The search concerns 10 crystals that contain germanium. The aim is to find one with an effective electron mass of 0.41 mₑ ± 0.01 mₑ, calculating the candidates one at a time with PBE in GPAW. The structures used here are those obtained by relaxation with PBEsol. For each candidate, the band gap is already available from previous calculations.

```
candidate  structure  band gap (eV)
Mg4SiGeO8       P3m1          4.047
SiGe2SnO8       Imm2          1.812
Ge2SnN4          R3m          1.015
Zn4SiGeO8        I-4          2.413
MgGeP2         I-42d          1.426
HfSi4GeN8        I-4          2.551
ZnGeN2          R-3m          0.817
Hf2GeO6           C2          4.121
SiGeO4         I-4m2          3.440
HfSiGe2O8       Pmmm          1.597
```

The choice is guided by earlier results for crystals that contain germanium. In these, a larger band gap mostly accompanies a larger effective electron mass.

Starting with Ge2SnN4, the result is 0.15 mₑ. To raise the value, a candidate with a larger band gap is taken: SiGeO4, at 3.440 eV. The result is 0.39 mₑ. This is too low, so a crystal with a larger band gap is next: Mg4SiGeO8, with 4.047 eV. It gives 0.42 mₑ. Mg4SiGeO8 gives 0.42 mₑ and satisfies the requirement. In total, three runs were made.